On the strain along [100] under uniaxial stress at which Si5GeC4 (Imm2) attains a set mean nearest-neighbour distance

At which strain along [100] under uniaxial stress does the mean nearest-neighbour distance of Si5GeC4 (Imm2) come to 1.9316 Å, within 0.0006 Å? Calculations with PBEsol, run in VASP, are used to answer this. Calculations are possible at -2, -1, 0, +1 and +2 % and at no other setting.

First, 0 % is tried, giving 1.9396 Å. So far the result is too high. It is known that stretching a crystal usually moves its atoms apart. The next setting was therefore -1 %, which gave 1.9363 Å. A linear estimate from the last two runs puts the target near -2.4 %. The closest setting available is -2 %, which gives 1.9317 Å. This is within the tolerance of the target, and the search ends.